For AlRu (CsCl type), we looked for the biaxial strain in the (111) plane at which the Fermi velocity was 5.96 ×10⁵ m/s, give or take 0.01 ×10⁵ m/s. We ran r2SCAN in the unnamed code at one setting after another. We restricted ourselves to -2.25, -1.5, -0.75 and 0 %, because no calculations could be carried out at any other setting.

We started at 0 % and got 5.81 ×10⁵ m/s.

We had started at one end of the range, and the result there was already too low. Because no setting lay further out on that side, the search could only continue in the other direction. The next run used -0.75 % and returned 5.86 ×10⁵ m/s.

A straight line through the last two runs reached the target at about -2.25 %. The nearest setting available was -2.25 %, which gave 5.96 ×10⁵ m/s.

That met the target: at -2.25 % the value was 5.96 ×10⁵ m/s. We needed three runs in total to reach 5.96 ×10⁵ m/s.

Here are all of the runs from this walkthrough, listed in the order they were made.

```
strain (%)  mean Fermi velocity (×10⁵ m/s)
0                                     5.81
-0.75                                 5.86
-2.25                                 5.96
```